Which of 16 films that contain indium has a surface energy of 0.80 J/m², within 0.07 J/m²? The surface energy is calculated for one candidate at a time with r2SCAN in VASP.

For each candidate, the mean nearest-neighbour distance has already been calculated. The values are as follows.

```
candidate         crystal structure    film  mean nearest-neighbour distance (Å)
InN(001)                  rock salt  11.6 Å                               2.3185
InAgS2(110)                   I-42d   8.4 Å                               2.4412
AlInAsP(100)                 Pmn2_1   4.1 Å                               2.3773
LaInO(100)                   P4/nmm  10.1 Å                               2.5164
Cs2NaInCl6(110)               Fm-3m  14.8 Å                               2.7571
In2Ge(110)             antifluorite  11.9 Å                               2.8922
AgInTe2(110)                  I-42d   4.5 Å                               2.7216
AlInO3(11-20)                   R3c  10.3 Å                               1.9075
Al2InN3(110)                 Cmc2_1   9.8 Å                               1.8935
AlInAs2(11-20)                 P3m1  12.4 Å                               2.4887
Ga3InAs2P2(010)                  Cm  10.0 Å                               2.3889
Ga4InP5(010)                     Cm   7.8 Å                               2.3504
ZnIn4P4S(11-20)                 R3m   6.2 Å                               2.4545
In3Ru(001)                 P4_2/mnm   3.6 Å                               2.6953
Al3InN4(010)                     Cm   6.4 Å                               1.8564
Ta4InTe4Se4(001)              F-43m   5.5 Å                               2.6195
```

For films that contain indium, earlier calculations indicate that the surface energy is mostly lower where the mean nearest-neighbour distance is larger. The selection of candidates follows this trend.

Cs2NaInCl6(110) is taken first. Its surface energy is 0.24 J/m². With the result below the target, ZnIn4P4S(11-20) follows, having a mean nearest-neighbour distance of 2.4545 Å, which is smaller. Its result is 0.71 J/m². The straight line through the two most recent results meets the target at a mean nearest-neighbour distance of about 2.3966 Å. Nearest of the rest is Ga3InAs2P2(010), at 2.3889 Å, with a result of 0.75 J/m². The result falls within the tolerance of the target, so this is the crystal being sought.